## Solution: choosing the biaxial strain in the (001) plane that gives Rb2CrF6 (Fm-3m) its wanted volume per atom

For Rb2CrF6 (Fm-3m), find the biaxial strain in the (001) plane at which the volume per atom comes to 18.05 Å³ within 0.03 Å³. Each run is a calculation with PBE in SIESTA. At settings other than 0, +1, +2 and +3 %, no runs are possible.

A first calculation at 0 % yields 17.89 Å³.

The value so far is too low. Since stretching a crystal usually gives it more volume, the next setting is +2 %, which gives 18.20 Å³.

Next comes +1 %, the available setting nearest to +1.0 %, where a straight line through the last two runs reaches the target. It gives 18.06 Å³.

Since this lies within the tolerance of the target value, no further runs are needed.